# Locating the pressure at which TiAl3CuPt (Amm2) reaches the wanted lattice parameter a

This search fixes the pressure for which TiAl3CuPt (Amm2) reaches a lattice parameter a of 3.9371 Å, give or take 0.0030 Å. Calculations: PET-MAD-S 1.6, UPET. We can run the calculations only at 0, 1.5, 3 and 6 GPa.

The run at 0 GPa gives 3.9457 Å. We know that pressure usually shortens the lattice parameters. With the value too high, the next setting is 3 GPa, and it returns 3.9148 Å. We fit a straight line to the last two runs, which hits the target near 0.8 GPa. The run at 1.5 GPa, closest to that, gives 3.9300 Å. The target of 3.9371 Å lies between the results for 0 GPa and 1.5 GPa, which are neighbouring settings, but neither result falls within the tolerance. The closest is 1.5 GPa, with 3.9300 Å. A straight line between the two results reaches the target at about 0.8 GPa. The search ends without a match.